Which of the crystals of space group P4/mmm reaches a target shear modulus

Among 12 crystals of space group P4/mmm, we look for a crystal whose shear modulus equals 127 GPa within 2 GPa. Each candidate is calculated in turn with PET-OMat-S in UPET 0.3.1.

Earlier calculations report the mean nearest-neighbour distance of all candidates, and the table below summarises these values.

| candidate | mean nearest-neighbour distance (Å) |
|---|---|
| NiW | 2.66 |
| Ta5Mo3 | 2.78 |
| TiInN2 | 2.23 |
| Ce2AlFeO6 | 2.06 |
| SrCoCO2 | 2.08 |
| LaGa5Pt | 2.77 |
| MnFe2Ni9 | 2.49 |
| ReW2O9 | 1.91 |
| KLaSn2Se6 | 2.89 |
| Ti5Al4Cu | 2.79 |
| PrVSO2 | 2.25 |
| AlFeNi2 | 2.50 |

Among crystals of space group P4/mmm, a larger mean nearest-neighbour distance mostly goes with a lower shear modulus in earlier results. We use this trend to choose the next candidate. A first calculation for NiW gives 90 GPa. To bring the value up, we select PrVSO2, whose mean nearest-neighbour distance of 2.25 Å is smaller, and obtain 55 GPa. For PrVSO2, the value departs from the target instead of approaching it, so mean nearest-neighbour distance only partly guides the choice. We proceed with further candidates. Since the result is too low, the next candidate has a smaller mean nearest-neighbour distance. For ReW2O9 (1.91 Å), we obtain 128 GPa. This crystal therefore matches the target of 127 GPa, and the search stops after three runs.